## C (diamond): biaxial strain in the (001) plane required for a target in-plane stress

The in-plane stress of C (diamond) is to be brought to 22.1 GPa (tolerance 2.0 GPa) by varying the biaxial strain in the (001) plane. Each run uses PBEsol in VASP. Settings that can be run are limited to -2, -1, +1 and +2 %.

First run at +1 %: 11.3 GPa. So far the value is too low. The next run uses +2 %, chosen because more stretching needs more tensile stress. It gives 21.8 GPa. The target was 22.1 GPa, and this result is within tolerance. Done.